**WO3 (P4/ncc): thickness of a film with (100) faces required for a given ionisation energy**

Calculations with PBEsol in Quantum ESPRESSO were used to find at which thickness of a film with (100) faces the ionisation energy of WO3 (P4/ncc) came to 8.401 eV, within 0.010 eV. The available settings were limited to 5.3, 7.9, 10.5 and 13.2 Å, and no runs were made at other values.

Starting at 10.5 Å, the calculation returned 8.611 eV. With the result too high and no direction yet known, the next run was placed at 5.3 Å. It gave 8.398 eV. With this value inside the tolerance, the search was complete after two runs.